Searching crystals of space group R3 that contain oxygen for a target elastic constant C13

This search asks which of 10 crystals of space group R3 that contain oxygen has an elastic constant C13 of 134 GPa, within 3 GPa. We calculate the elastic constant C13 with MACE-MPA-0 in MACE 0.3.16, one candidate at a time. The table below shows the volume per atom of each candidate, as found in earlier calculations.

```
candidate,volume per atom (Å³)
KLi2Ta2Nb2AgO12,12.5
NaLi3Nb2Sb2O12,11.3
HfNiBi2O6,13.6
LaRuBi2O6,15.4
FeNi2PO6,9.4
ZnPbBi2O6,14.7
LiHf2BiO6,13.4
Ca2TiGeO6,12.2
MgCdGeSnO6,11.3
LiAgBi2O6,13.6
```

For crystals of space group R3 that contain oxygen, earlier results link a larger volume per atom to a lower elastic constant C13 in most cases, and the choice of the next candidate follows this trend.

For LiHf2BiO6, the first candidate, the calculation yields 44 GPa. That is too low, so the next candidate has a smaller volume per atom: NaLi3Nb2Sb2O12, at 11.3 Å³. It gives 81 GPa. Since the value is too low, we move to a smaller volume per atom and calculate FeNi2PO6 (9.4 Å³), which yields 134 GPa. This crystal meets the target, and the search ends.